# Finding the share of Se replaced by S that gives WMoSe4 (P-6m2) a chosen volume per atom

For WMoSe4 (P-6m2) we are looking for the share of Se replaced by S that gives a volume per atom of 18.821 Å³, with a tolerance of 0.100 Å³. The calculations use PBE+D3(BJ) in VASP. The list of possible settings is short: 0, 25, 50, 75 and 100 %. Nothing outside that list can be run.

At 0 %, our first calculation comes out at 19.804 Å³. Since the first run sat at one end of the range and its value was already too high, there is only one direction left to go. So we move to 50 %, which gives 18.489 Å³. Since the results at 0 % and 50 % fall on opposite sides of the target, we go to 25 %, between the two. That gives 19.142 Å³. The settings 25 % and 50 % are next to each other, and the target of 18.821 Å³ falls between their results. Neither is close enough. The better of the two is 25 %, giving 19.142 Å³. If we join the two results with a straight line, it reaches the target at about 37 %.